Using PBEsol in the unnamed code, we calculate the substitution energy of 10 point defects in crystals that contain bismuth one by one until a value of 0.6 eV, within 0.1 eV, is found. Values of change in volume per atom for all candidates, known from earlier calculations, are collected in the table below.

| candidate | crystal structure | defect | change in volume (%) |
|---|---|---|---|
| Cu3BiSe4 | I-42m | Zr-doped, cell of 32 atoms | −1.09 |
| TaBiO4 | P-1 | Ge-doped, cell of 24 atoms | −0.58 |
| Ag4SnBi | F-43m | Sb-doped, cell of 24 atoms | −0.52 |
| SrBi2O6 | P-31m | Se-doped, cell of 27 atoms | 4.45 |
| Hf4BiAsP2 | P-6m2 | Y-doped, cell of 32 atoms | 1.30 |
| MoBi6O12 | R-3 | S-doped, cell of 38 atoms | 4.67 |
| LaBiTeO2 | I4mm | Ge-doped, cell of 25 atoms | 1.33 |
| Pt2Bi3Sb | R-3 | Al-doped, cell of 24 atoms | −0.93 |
| Pb2Bi2Te5 | Cm | Sn-doped, cell of 36 atoms | −0.97 |
| Pd9Sn2Bi | P4/mmm | Zn-doped, cell of 24 atoms | −1.50 |

Earlier results for point defects in crystals that contain bismuth show that those with a larger change in volume per atom mostly have a higher substitution energy. This guides the choice of candidates.

1. The first candidate is Ge-doped TaBiO4, with a calculated substitution energy of 1.4 eV.
2. Since the result exceeds the target, the next candidate has a smaller change in volume per atom. This is Zn-doped Pd9Sn2Bi (−1.50 %), which gives 0.6 eV.

This crystal meets the target, and no further candidates are examined.